Using PET-MAD-S 1.6+D3(BJ) in UPET 0.3.1, I vary the biaxial strain in its plane until the mean nearest-neighbour distance of AlGa5Se6 (single layer) is 2.436 Å to within 0.001 Å. My runs have to be done at one of -1.5, -0.75, 0, +0.75 and +1.5 %.

The first run, at +1.5 %, gives 2.453 Å. Result is too high. From physics, stretching a crystal usually moves its atoms apart. Next I ran +0.75 %, and it gave 2.448 Å.

A straight line through the last two runs reaches the target at about -1.05 %. The nearest setting available is -0.75 %, which gives 2.435 Å. Close enough to 2.436 Å. Search done.